This section records a search for the thickness of a film with (110) faces at which the mean nearest-neighbour distance of ZnTe (zinc blende) equals 2.685 Å to within 0.001 Å. All runs used PBE in SIESTA 5.4.2. Only the settings 6.6, 10.9, 15.3 and 19.7 Å are open to calculation here.

My first run was at 10.9 Å, and the result is 2.674 Å.

Too low, but from one run alone I could not tell which way to move. A second run at 19.7 Å gives 2.685 Å.

That result lies close enough to the target of 2.685 Å, and the search stops after two runs.